One candidate at a time, PBEsol calculations in the unnamed plane-wave code give the density of 12 crystals of space group P4/mmm that contain rhodium until one reaches 5.80 g/cm³, within 0.50 g/cm³.

For all candidates, the mean atomic mass is available beforehand:

| candidate | mean atomic mass (u) |
|---|---|
| Al4CuRh5 | 69 |
| Co2RhW | 101 |
| Al10Ni3Rh2 | 43 |
| PtRhIr2 | 171 |
| In6Rh | 113 |
| Al2PtRh | 88 |
| Pt3Rh | 172 |
| Al2NiRh | 54 |
| Ti2CuRh | 66 |
| RhMo | 99 |
| Ti2PtRh | 98 |
| Al2RhRu | 64 |

Among crystals of space group P4/mmm that contain rhodium, those with a higher mean atomic mass mostly have a higher density, according to earlier results. The choice follows that.

Al2RhRu comes first, with a density of 8.15 g/cm³. To bring the value down, the next candidate has a lower mean atomic mass: Al10Ni3Rh2 (43 u). It returns 4.63 g/cm³. The last two points suggest, on a straight line, a mean atomic mass of about 50 u. With 54 u, Al2NiRh is the closest remaining choice, giving 7.18 g/cm³. No match was found. Given the rule that guided the search and the values found so far, the mean atomic mass of the wanted crystal should fall between 43 u and 54 u. Every untried candidate lies outside that range. The nearest value came from Al10Ni3Rh2, at 4.63 g/cm³.